### Finding the isotropic strain that gives SiO2 (rutile) the wanted width of the top valence band

We're searching for the isotropic strain that gives SiO2 (rutile) a width of the top valence band of 2.86 eV, plus or minus 0.02 eV, by running PBEsol in the unnamed plane-wave code at several settings. The set of possible runs is limited to -3, -2.4, -1.8, -1.2 and 0 %.

The first run, at 0 %, gives 2.67 eV. So the opening run was at the edge of the range, and it gave too low a value. There is no room to go further out, which means every remaining candidate is on one side. We take −1.8 % next and get 2.86 eV. Since this is within the tolerance of the target value, there is no need for another run.